We determine the biaxial strain in the (11-20) plane at which the mean nearest-neighbour distance of Hg4TeSeS2 (P3m1) reaches 2.6391 Å within 0.0020 Å, using PET-OMat-S calculations in UPET. Runs are available at -3, -2, -1 and 0 % and at no intermediate values.

We start at -2 % and obtain 2.6292 Å. At this stage the result is too low. It is known that stretching a crystal usually moves its atoms apart. The search therefore moves to 0 %, which yields 2.6501 Å. Next comes -1 %, the setting closest to the linear estimate of about -1.1 %. It gives 2.6393 Å. Since this matches the target of 2.6391 Å within the tolerance, no further runs are needed.